For ZrTaSi2 (R-3m), the biaxial strain in the (0001) plane is sought at which a density of 7.73 g/cm³ is obtained, with a tolerance of 0.01 g/cm³. All runs were carried out with PBEsol in the unnamed code. The set of settings for which runs are possible is limited to -2, -1, 0, +1 and +2 %.

The initial run is performed at 0 % and gives 7.69 g/cm³. The last value was found to be too low. This points to the side of −2 %, because stretching a crystal usually lowers its density, and a value of 7.78 g/cm³ was obtained with that setting. The straight line through the two latest values crosses the target at roughly −0.9 %. Accordingly, −1 % is chosen as the nearest available setting, and 7.73 g/cm³ is obtained. This is within the tolerance of the target, 7.73 g/cm³, and the search was ended after three runs.